**Controlling the mean nearest-neighbour distance of GaSb (zinc blende) by pressure**

The question is at which pressure the mean nearest-neighbour distance of GaSb (zinc blende) reaches 2.5955 Å, within 0.0020 Å. Calculations with MS2 in GPAW answer it. Calculations are available only at 0, 1, 2, 3 and 4 GPa, so the answer must be chosen from these settings.

A first calculation at 0 GPa yields 2.6448 Å. Because pressure usually brings the atoms closer together, a value that is too high calls for a move to 1 GPa. That setting gives 2.6295 Å.

A straight line through the last two runs reaches the target near 3.2 GPa. The nearest available setting, 3 GPa, gives 2.6025 Å. Still short of the target, the search continues in the same direction at 4 GPa, which yields 2.5902 Å. Between the neighbouring settings 3 GPa and 4 GPa the result crosses 2.5955 Å, but no available setting lands within the tolerance. The closest is 4 GPa, at 2.5902 Å. A linear estimate puts the crossing at about 3.6 GPa.

All runs discussed so far are collected in the following table in chronological order.

| pressure (GPa) | mean nearest-neighbour distance (Å) |
|---|---|
| 0 | 2.6448 |
| 1 | 2.6295 |
| 3 | 2.6025 |
| 4 | 2.5902 |